# Search among crystals of space group I-4 by band gap

Which of 15 crystals of space group I-4 has a band gap of 1.4 eV, within 0.1 eV, is determined by calculating the band gap for one candidate at a time with optB88-vdW in VASP 6.6.1. The calculations were performed on structures relaxed in advance with r2SCAN.

Each candidate is listed below with its known mean atomic mass.

| candidate | mean atomic mass (u) |
|---|---|
| Ga2HgSe4 | 93.7 |
| LaLuNb2S8 | 63.0 |
| K2GaInS4 | 48.9 |
| LiH2N | 5.7 |
| Ga2HgS4 | 66.9 |
| Na2GaInS4 | 44.8 |
| AlAgPbTe4 | 121.8 |
| CuAg2PS4 | 54.8 |
| Li2GaInS4 | 40.8 |
| Li2CuPS4 | 29.6 |
| GaInAg2S4 | 66.1 |
| GaCuSiSe4 | 68.2 |
| Ga2HgTe4 | 121.5 |
| GaInAu2S4 | 88.3 |
| Na2CuPS4 | 33.6 |

Among crystals of space group I-4, a higher mean atomic mass has mostly gone with a smaller band gap in earlier results. The choice of candidate is guided by this. The first candidate is K2GaInS4, with a calculated band gap of 2.2 eV. As the last value lies above the target, GaCuSiSe4, with a higher mean atomic mass of 68.2 u, follows. It yields 1.4 eV. This result is close enough to 1.4 eV, and the crystal is taken as the one sought. In total, two runs were made.